## Finding a target mean nearest-neighbour distance among crystals of space group I-4

We search among 12 crystals of space group I-4 for one whose mean nearest-neighbour distance equals 2.7221 Å to within 0.0300 Å. Each candidate is calculated in turn, using PET-MAD-S 1.6 in UPET 0.3.1.

The mean atomic mass is already known for every candidate, and the table below lists it.

| candidate | mean atomic mass (u) |
|---|---|
| CsLiWO4 | 55 |
| ZnCdSn2Sb4 | 113 |
| ZrSi5N8 | 25 |
| BeCdGe2As4 | 71 |
| ZnAg2SiS4 | 55 |
| ZnAu2SiS4 | 77 |
| LiAl2AgSe4 | 61 |
| ZnCu2SiS4 | 44 |
| ScInAg2S4 | 63 |
| Cd4SiSnO8 | 52 |
| SiPbO4 | 50 |
| Ga2HgSe4 | 94 |

Earlier results for crystals of space group I-4 show that those with a higher mean atomic mass mostly have a larger mean nearest-neighbour distance as well. This trend guides the choice of which candidate to try next.

Taking SiPbO4 first, we obtain 1.7020 Å.

That result is too low, so a crystal with a higher mean atomic mass comes next: ZnCdSn2Sb4, whose mean atomic mass is 113 u. It gives 2.7176 Å.

With that, the search is over, since this crystal matches the target within the tolerance after two runs.